The aim is to find the biaxial strain in the (100) plane at which MgGeO3 (Cmcm) has an in-plane stress of -4.7 GPa, to within 0.4 GPa. Runs are made with rigid-ion Morse in LAMMPS 22 Jul 2025. Only the following settings can be run: -1, -0.5, +0.5 and +1 %.

A first calculation at -0.5 % gives -2.1 GPa. The value so far is too high. Since more stretching needs more tensile stress, the next setting should lie on the side that corrects this, so the next run uses -1 %. It gives -4.4 GPa. The result falls within the tolerance. No further runs are needed.